Goal: the thickness of a film with (110) faces at which the minimum direct gap of KCl (CsCl type) reaches 4.166 eV, within 0.006 eV. Calculations with LDA in VASP 6.6.1 answer this. Before these calculations, all structures had been relaxed with r2SCAN. Calculations can be run at 7.9, 10.6, 13.2 and 15.9 Å and at no other settings.

The first run, at 7.9 Å, gives 4.056 eV. Since the first run, at an extreme setting, came out too low, settings on only one side are left. Next: 10.6 Å, giving 4.133 eV.

Right direction, too short a step. We continue to 13.2 Å and get 4.150 eV. The step helped but fell short, so we go further, to 15.9 Å, which gives 4.168 eV. This is close enough to the target, and the search ends after four runs.